### Finding the strain along [010] under uniaxial stress that gives Cu2Ag10Sn3Sb (Pm) the wanted volume per atom

Here we search for the strain along [010] under uniaxial stress at which the volume per atom of Cu2Ag10Sn3Sb (Pm) equals 18.847 Å³ to within 0.007 Å³, using MACE-MPA-0 in MACE. We can only run the calculation at -1.6, -0.8, 0, +0.8 and +1.6 %.

To begin with, we calculate at +0.8 % and get 18.804 Å³. With the value too low at this point, the physics helps: stretching a crystal usually gives it more volume. Following that, the next setting is +1.6 %, which gave 18.843 Å³. That is within the tolerance, so the search stops here.